### Search over pressure for a prescribed maximum zone-centre phonon frequency without LO shift of TiRu (CsCl type)

This section describes a search for the pressure at which the calculated maximum zone-centre phonon frequency without LO shift of TiRu (CsCl type) equals 236.9 cm⁻¹ within 0.9 cm⁻¹. All runs used PBEsol as implemented in Quantum ESPRESSO. Runs are available at 0, 3, 6 and 9 GPa and at no other settings.

We began at 9 GPa, which yields 248.9 cm⁻¹.

Since the first run was made at an extreme setting and the value obtained was too high, the remaining settings all lie on one side. Of these, 3 GPa is the next, and it gives 236.8 cm⁻¹.

With the target of 236.9 cm⁻¹ now matched within the tolerance, the search ends after two runs.